The question is at which pressure the lattice parameter a of VSn2S6 (P-3m1) comes to 3.542 Å, within 0.002 Å. The runs use rev-vdW-DF2 in VASP 6.6.1. The available settings are 0, 1, 2 and 3 GPa. No other setting can be run.

First run at 3 GPa. Result: 3.532 Å. The value is too low. We know that pressure usually shortens the lattice parameters. So we move to 2 GPa. The result is 3.543 Å. This lies within the tolerance. The search is complete after two runs. An interpolation between runs gives about 2.09 GPa for exactly 3.542 Å.